### Setting the lattice parameter a of ZnCN2 (I-42d) by share of N replaced by P

At which share of N replaced by P does the lattice parameter a of ZnCN2 (I-42d) reach 8.78 Å, within 0.10 Å? r2SCAN calculations in VASP answer this. Calculations are available only at 0, 12.5, 50, 75 and 100 %.

The search starts at 12.5 %, which gives 9.17 Å.
Above the target, and with one run the way to go is unclear. The run at 0 % gives 8.77 Å.
This matches the target within the tolerance. The search ends here, after two runs.
Interpolating between the runs places exactly 8.78 Å at about 0.3 %.